To find out which pressure brought the density of Ba2SrTi3O9 (Cmmm) to 6.3 g/cm³ (within 0.1 g/cm³), I did a series of calculations in LAMMPS with rigid-ion Morse. Only the settings 0, 5, 10 and 20 GPa were available for runs, so I could not check anything in between.

I started at 0 GPa, which gave 5.7 g/cm³.

With the result too low, I used the fact that pressure raises the density to pick the side of the next step. 10 GPa gave 6.0 g/cm³.

The last two runs, joined by a straight line, pointed to about 20.0 GPa. The closest setting I could use was 20 GPa, and it gave 6.3 g/cm³.

Since that was close enough to 6.3 g/cm³, no further runs were needed.